**Finding the pressure that gives Sn2Te6C (C222) a set lattice parameter b**

The pressure is sought at which the lattice parameter b of Sn2Te6C (C222) comes to 14.2133 Å (tolerance 0.0100 Å). Method: r2SCAN in the unnamed plane-wave code. The calculations can be run at 0, 1, 2 and 3 GPa and at no other setting.

At 2 GPa: 14.0652 Å.

So far the value is too low, and pressure usually shortens the lattice parameters. This points to 0 GPa, giving 14.2157 Å. The target of 14.2133 Å is met within the tolerance, and the search stops here.